## The density of states near the Fermi level of TaSiSnC (Pmm2) as a function of pressure, with a search for a target value

At which pressure does the density of states near the Fermi level of TaSiSnC (Pmm2) reach 0.53 states/eV per atom, within 0.01 states/eV per atom? I answer this with PBE calculations in VASP. The available settings are 0, 5, 10 and 20 GPa, and I have no runs between them.

The run at 0 GPa comes first and gives 0.58 states/eV per atom. At the extreme setting used first, the computed value is too high. The remaining settings lie on a single side, and 10 GPa is taken next. It gives 0.49 states/eV per atom. A straight line through the last two runs reaches the target at about 5.6 GPa. The nearest available setting is 5 GPa, which gives 0.53 states/eV per atom. That is close enough to the target of 0.53 states/eV per atom, and the search ends here.